The task is to find, among 9 crystals that contain aluminium, one whose effective electron mass is 0.45 mₑ within 0.01 mₑ. Calculations use PBE in Quantum ESPRESSO, one crystal at a time.

For each candidate, the band gap from earlier calculations is as follows.

| candidate | band gap (eV) |
|---|---|
| Sc2AlGa3In2O12 (R3) | 2.82 |
| AlBiO3 (R-3c) | 2.52 |
| Al5BP6 (Cm) | 1.08 |
| YAl3O6 (R3) | 4.95 |
| Al4SbAsP2 (Amm2) | 0.55 |
| Al4Ga3As6P (Cm) | 1.16 |
| ScAl2InO6 (Imm2) | 2.34 |
| AlGa3Se6 (Cm) | 0.70 |
| Al5InN6 (Pm) | 2.21 |

Earlier results show a pattern for crystals that contain aluminium. Those with a larger band gap mostly also have a larger effective electron mass, which guides the next pick.

First: AlBiO3, with an effective electron mass of 0.47 mₑ. That is too high, so a crystal with a smaller band gap is next: ScAl2InO6, at 2.34 eV. It gives 0.45 mₑ. This crystal is the one looked for, found after two runs.